The target is a band gap of 1.02 eV, within 0.20 eV, among 9 crystals of space group Cmmm that contain chlorine. Each candidate is calculated in turn with PBE, using CP2K. Each candidate's volume per atom, taken from earlier calculations, is shown in the following table.

```
candidate,volume per atom (Å³)
CuBiCl4,26.50
TaBiN2Cl2,19.12
Tl4Br3Cl,32.64
NbBiN2Cl2,19.33
K4Br3Cl,31.86
BiSbN2Cl2,20.66
In4Br3Cl,31.50
Sr2Cl2O,24.86
Cs4Br3Cl,41.90
```

The choice is guided by earlier results for crystals of space group Cmmm that contain chlorine: those with a larger volume per atom mostly have a larger band gap. A first calculation, for Cs4Br3Cl, yields 4.22 eV. With the result too high, CuBiCl4 is chosen for its smaller volume per atom of 26.50 Å³. It returns 0.90 eV. The search ends here, since this crystal meets the target of 1.02 eV.